**Tuning the band gap of Si4SnC5 (R3m): a search over biaxial strain in the (0001) plane**

This entry records a search for the biaxial strain in the (0001) plane that brings the band gap of Si4SnC5 (R3m) to 1.28 eV, with a tolerance of 0.01 eV. Each run uses PBE in VASP 6.6.1. Calculations are available only at 0, +1.5, +3 and +4.5 %.

The first run, at 0 %, gives 1.07 eV. With the first result too low at an end of the range, only one side of the settings was left to try. Setting +1.5 % came next and yielded 1.19 eV. A linear estimate from the last two runs puts the target at roughly +2.6 %. The closest setting available is +3 %, and it gives 1.28 eV. The result is within the tolerance, and no further runs are needed.